This search determines which of 13 crystals of three elements reaches a band gap of 4.23 eV within 0.30 eV. The band gap is obtained with G0W0@PBE in VASP, for one candidate per run. Prior to these calculations, all structures were relaxed with PBEsol. The mean atomic mass of each candidate is already known and is listed below.

```
candidate         structure  mean atomic mass (u)
CsCdBr3    cubic perovskite                    97
TiSiO4                I-4m2                    23
YGaN2                  R-3m                    47
Si3SnC4                Pmm2                    31
Tl4SnS4               P-43m                   118
InTlS2                 R-3m                    96
ZrTiO4             P2_12_12                    34
MgBe3O4                  Pm                    14
LaScO3             P6_3/mmc                    46
LaScO3                P-6m2                    46
AlBO3                  R-3c                    17
Tl3AsS3                 R3m                   112
CaBe2As2              P-3m1                    42
```

In earlier results for crystals of three elements, crystals with a higher mean atomic mass mostly had a smaller band gap, and this is used to direct the search. The search begins with MgBe3O4, which gives 8.21 eV. Above target. Selecting a higher mean atomic mass: YGaN2, mean atomic mass 47 u, result 2.25 eV. From a linear estimate, the target corresponds to a mean atomic mass near 36 u. ZrTiO4, with 34 u, is the nearest remaining choice and gives 4.35 eV. The value lies within the tolerance around the target of 4.23 eV, so this crystal is the one sought.